A crystal with a chosen maximum zone-centre phonon frequency without LO shift among crystals that contain bismuth

The question is which of 14 crystals that contain bismuth reaches a maximum zone-centre phonon frequency without LO shift of 750 cm⁻¹, within 20 cm⁻¹. Each candidate is calculated in turn, with SevenNet-0+D3(BJ) in SevenNet 0.13.0. The volume per atom of every candidate is known from earlier calculations:

| candidate | volume per atom (Å³) |
|---|---|
| LaAl2BiO6 (R32) | 10.83 |
| LaGa2BiO6 (R3) | 12.03 |
| GaInBi2O6 (P-6m2) | 14.55 |
| Ga2BiSbTe6 (Pm) | 31.20 |
| GaBi5Te5Se4 (P3m1) | 30.09 |
| LiBiO2 (I4_1/amd) | 13.03 |
| BiSbTe3 (Cm) | 32.45 |
| BiSbS2I2 (Pmn2_1) | 29.45 |
| LaAl2BiO6 (I-42m) | 10.80 |
| BiSbTeSe2 (R3m) | 28.90 |
| LiTi2BiO6 (P4/mmm) | 11.54 |
| LiBiO2 (P-6m2) | 15.47 |
| Al4BiSb3 (P-4m2) | 29.90 |
| LaBiO3 (Pmm2) | 18.17 |

For crystals that contain bismuth, earlier results link volume per atom and maximum zone-centre phonon frequency without LO shift. A larger volume per atom mostly comes with a lower maximum zone-centre phonon frequency without LO shift. The choice below follows this.

The first candidate, Ga2BiSbTe6, gives 193 cm⁻¹. The last result is too low, so the search moves to a smaller volume per atom. LaAl2BiO6 (I-42m) (10.80 Å³) gives 744 cm⁻¹. It matches 750 cm⁻¹ within the tolerance. The search ends with this crystal.